### The search for a given effective hole mass among crystals of space group I4/mmm

The aim is to identify which of 12 crystals of space group I4/mmm has an effective hole mass of 1.73 mₑ, to within 0.05 mₑ. The effective hole mass is calculated with PBE in VASP, one candidate at a time.

Previous calculations have established the band gap of each candidate. The table below presents these values.

```
candidate    band gap (eV)
Li2AgF3              1.127
Pb5Te4S              0.489
Ba2Hf2SO5            2.156
NaAgSe               1.495
Ba4PbO5              1.235
Sr2TiO4              1.957
Na4CaTe2Cl2          1.109
Rb3Na2Br5            3.802
Cd2PbF6              2.593
Sr3Ti2O7             1.879
NaAgS                1.832
YSc2GaN4             0.545
```

Earlier results for crystals of space group I4/mmm show that those with a larger band gap mostly also have a larger effective hole mass. This tendency guides the choice of candidates here.

The calculation for Sr2TiO4, taken first, gives 1.50 mₑ.

To raise the result, a candidate with a larger band gap is selected, namely Ba2Hf2SO5 (2.156 eV). It yields 0.51 mₑ.

With Ba2Hf2SO5, the result diverged from the target in spite of the rule of thumb, which suggests that more than the band gap is involved. Since the result falls short of the target, the next candidate is chosen with a larger band gap. This is Rb3Na2Br5, with a band gap of 3.802 eV, and its calculation yields 1.74 mₑ.

Rb3Na2Br5 meets the target with 1.74 mₑ, after three runs.